Which of 8 crystals with the Heusler structure reaches a longitudinal speed of sound of 6.0 km/s, within 0.1 km/s? We answer this with PBE in CP2K 2026.2, calculating one candidate at a time. Each candidate already has a mean nearest-neighbour distance from earlier calculations. The table collects these values.

| candidate | mean nearest-neighbour distance (Å) |
|---|---|
| Al2CoRu | 2.54 |
| LiIn2Ir | 2.84 |
| YInCu2 | 2.89 |
| Hf2NiRu | 2.79 |
| LuYCu2 | 2.98 |
| LiAlAg2 | 2.75 |
| Al2CoCu | 2.53 |
| AlRu2Mo | 2.65 |

Among crystals with the Heusler structure, a larger mean nearest-neighbour distance mostly goes with a lower longitudinal speed of sound, according to earlier results. The search uses this to pick candidates.

1. The search begins with Al2CoRu, which gives 7.0 km/s.
2. The result exceeds the target. We pick AlRu2Mo, with a larger mean nearest-neighbour distance of 2.65 Å, and obtain 6.2 km/s.
3. Since the value is too high, we move to a larger mean nearest-neighbour distance and calculate LiAlAg2 (2.75 Å), which yields 4.3 km/s.

After three runs, the search stops with no crystal found. The results and the search rule place the mean nearest-neighbour distance of the wanted crystal between 2.65 Å and 2.75 Å. No untried candidate lies in this interval. The nearest value comes from AlRu2Mo, with 6.2 km/s.